Which of the crystals that contain tellurium has the wanted transverse speed of sound

The task is to find, among 14 crystals that contain tellurium, one with a transverse speed of sound of 2.670 km/s, give or take 0.070 km/s. Each candidate is calculated in turn with MACE-MPA-0 in MACE 0.3.16.

For each candidate, the volume per atom comes from earlier calculations. They are listed below.

| candidate | structure | volume per atom (Å³) |
|---|---|---|
| Zn4Te2SeS | P3m1 | 25.842 |
| CdCu2GeTe4 | Ama2 | 30.132 |
| Mn6TeSe5 | R32 | 20.694 |
| K3NaTe2O6 | P-3 | 19.222 |
| InTlTe2 | I4/mcm | 35.032 |
| Hg8Te3Se2S3 | Pm | 31.796 |
| Al3Te4 | Fd-3m | 28.291 |
| Mg2ZnHgTe3Se | Aem2 | 32.216 |
| La2Te2BrCl | Pmc2_1 | 29.649 |
| GeSb2Te2Se2 | R-3m | 27.359 |
| Fe2TeSeS2 | Pm | 15.968 |
| Cd3Hg2Te3Se2 | R3m | 34.412 |
| MoTe3O12 | Im-3m | 13.946 |
| GaAgHg2Te4 | I-42m | 34.572 |

In earlier results for crystals that contain tellurium, those with a larger volume per atom mostly had a lower transverse speed of sound. This rule shapes which candidate comes next. The first candidate is Hg8Te3Se2S3. Its transverse speed of sound comes out at 1.350 km/s. This is below the target. A candidate with a smaller volume per atom should help, and K3NaTe2O6 has one, at 19.222 Å³. Its result is 1.998 km/s. That is too low, so the next candidate should have a smaller volume per atom. The choice is MoTe3O12, whose volume per atom is 13.946 Å³. It gives 4.415 km/s. A straight line through the last two results puts the target at a volume per atom of about 17.755 Å³. Of the candidates left, Fe2TeSeS2 comes nearest, at 15.968 Å³. It gives 3.103 km/s. Here the search comes to an end. The results and the guiding rule suggest that the volume per atom of the wanted crystal lies between 15.968 Å³ and 19.222 Å³. Every untried candidate lies outside that range. The best result, 3.103 km/s, belonged to Fe2TeSeS2. That closes the search after four runs.